Which of 13 hafnium-doped crystals that contain molybdenum has a change in volume per atom of 1.7 %, within 0.1 %? The change in volume per atom is calculated for one candidate at a time with PBEsol in the unnamed plane-wave code. Listed below is the distance to the site's neighbours for each candidate, as found in earlier calculations.

| candidate | crystal structure | defect | mean distance to neighbours (Å) |
|---|---|---|---|
| TiNb2Mo4 | Fmm2 | Hf-doped, cell of 28 atoms | 2.99 |
| W3MoSi8 | P2/m | Hf-doped, cell of 24 atoms | 2.65 |
| V5Mo | P-3m1 | Hf-doped, cell of 36 atoms | 2.70 |
| Ta2NbWMo2 | Cmm2 | Hf-doped, cell of 24 atoms | 2.80 |
| MoN | P6_3/mmc | Hf-doped, cell of 72 atoms | 2.22 |
| WMoN2 | P-3m1 | Hf-doped, cell of 36 atoms | 2.19 |
| MoP | WC type | Hf-doped, cell of 36 atoms | 2.50 |
| Ta5W4Mo | P4/mmm | Hf-doped, cell of 40 atoms | 2.80 |
| ZrMo2 | I4_1/amd | Hf-doped, −0.8% biaxial strain in the (001) plane, cell of 24 atoms | 3.14 |
| W4Mo | Fmmm | Hf-doped, cell of 35 atoms | 2.77 |
| TiNb2Mo3 | P4/mmm | Hf-doped, cell of 24 atoms | 2.79 |
| WMo2 | CdI2 type | Hf-doped, cell of 27 atoms | 2.77 |
| TiTa4Mo5 | P4/mmm | Hf-doped, cell of 40 atoms | 2.78 |

Guiding the choice is a trend seen in earlier results for hafnium-doped crystals that contain molybdenum: a larger distance to the site's neighbours mostly goes with a smaller change in volume per atom.

Starting with Hf-doped W3MoSi8, the calculation gives 2.0 %. With the value above the target, Hf-doped TiNb2Mo3 is tried next for its larger distance to the site's neighbours of 2.79 Å. The result is 0.6 %. Next is Hf-doped V5Mo, with a distance to the site's neighbours of 2.70 Å, closest among the remaining candidates to the estimate of 2.68 Å from a straight line through the last two results. It gives 1.7 %. That is close enough to 1.7 %, so the search stops after three runs.